Finding the share of Cs replaced by Rb at which CsGaS2 (C2/c) reaches a target lattice parameter c

For CsGaS2 (C2/c), the aim is to find the share of Cs replaced by Rb at which the lattice parameter c comes to 5.9971 Å, within 0.0030 Å, using PBE+D3 calculations in SIESTA 5.4.2. Within this work, runs are possible at 0, 25, 50, 75 and 100 % and at no other settings.

A first run is made at 100 % and gives 5.9442 Å. Because the opening run already used the outermost setting and came out too low, the search could move in one direction only. The next run used 50 %, with the result 5.9706 Å. Still short of the target after a step in the right direction, the search goes on to 25 %. The result is 5.9858 Å. From a straight line through the last two points, about 6 % should reach the target. Running at the nearest setting, 0 %, gives 5.9992 Å. This is within the tolerance, so the search ends here.

The table below lists all runs described above, in the order in which they were carried out.

\begin{tabular}{lr}
\hline
share replaced (\%) & c (Å) \\
\hline
100 & 5.9442 \\
50 & 5.9706 \\
25 & 5.9858 \\
0 & 5.9992 \\
\hline
\end{tabular}